For CaAl2GaAs (P3m1), we look for the strain along [0001] under uniaxial stress that brings the volume per atom to 22.32 Å³, within 0.02 Å³. The runs are done with PBE in CP2K. Runs can only be done at -3, -2, -1 and 0 %. Nothing in between is available.

We start at -3 % and obtain 21.93 Å³.

The value so far is too low. Since stretching a crystal usually gives it more volume, the next run moves to -2 %, which gives 22.06 Å³.

A straight line through the two latest runs crosses the target at about 0.0 %. The run at 0 %, nearest to this, gives 22.32 Å³.

This lies within the tolerance, and the search ends.